Runs with SevenNet-l3i5+D3(BJ) in SevenNet were used to locate the share of Ba replaced by Sr at which the mean nearest-neighbour distance of Ba3Nb2O8 (R-3m) equals 2.0129 Å to within 0.0020 Å. Calculations can only be done at 0, 33.3, 66.7 and 100 %.

Starting at 0 %, the result is 2.0504 Å. The first result, taken at the outermost setting, exceeded the target. The search can only move one way from there, so 33.3 % followed, giving 2.0268 Å. Drawing a straight line through the last two results gives roughly 53 %. The next run is at 66.7 %, the nearest available setting, and gives 2.0125 Å. That result is within the tolerance of the target, which ends the search.

The table below lists every run from the steps above in chronological order.

```
share replaced (%),mean nearest-neighbour distance (Å)
0,2.0504
33.3,2.0268
66.7,2.0125
```